Searching crystals that contain selenium for a chosen shear modulus

Out of 12 crystals that contain selenium, one with a shear modulus of 10 GPa is sought, within 1 GPa. Each candidate is calculated in turn with SevenNet-0+D3(BJ) in SevenNet 0.13.0. Previous calculations provide the formation energy for all candidates:

```
candidate           formation energy (eV/atom)
Mg5SeS4 (Imm2)                          -1.445
Al2SeS (P-6m2)                          -0.783
Mg3ZnCd2Se6 (P1)                        -0.915
GaInSe2 (R3m)                           -0.516
Sn3Se5S (P3m1)                          -0.434
Mg2HgSeS2 (Imm2)                        -0.997
Zn2Cd2SeS3 (R3m)                        -0.701
Na3AlSiSe (Ima2)                        -0.427
Li3PSe3S (Cm)                           -0.829
Li3PSe4 (I-42m)                         -0.764
WMoSe2S2 (P-6m2)                        -0.838
Ga3InTe2Se2 (P3m1)                      -0.408
```

For crystals that contain selenium, earlier results show that the shear modulus is mostly lower where the formation energy is higher. This helps in choosing which candidate to try. Mg2HgSeS2 is calculated first. The result is 15 GPa. The result is above the target. A crystal with a higher formation energy is next, Zn2Cd2SeS3 at -0.701 eV/atom, and it gives 17 GPa. The rule of thumb fails for Zn2Cd2SeS3, whose result moved away from the target. The formation energy is only part of the picture. The search goes on. Since the value is too high, Ga3InTe2Se2 is chosen next for its higher formation energy, -0.408 eV/atom. It gives 10 GPa. That matches the target of 10 GPa, so this is the crystal sought. The search stops here.